Here we search for the pressure that gives NaZnHBr2 (Pmmm) a lattice parameter b of 3.457 Å, to within 0.020 Å. The calculations are done with MACE-MPA-0, using MACE 0.3.16. Before we look for an answer, keep in mind that calculations can only be run at a fixed set of settings, namely 0, 5, 10 and 15 GPa.

As a starting point we choose 0 GPa, and the calculation gives 3.794 Å. Let us use what we know from physics. The current value is too high, and pressure usually shortens the lattice parameters. That points us toward 10 GPa, and the calculation gives 3.534 Å. A straight line through the last two runs reaches the target at about 13.0 GPa. The nearest setting available is 15 GPa, and it gives 3.449 Å. Because this is within the tolerance, the search is finished after three runs.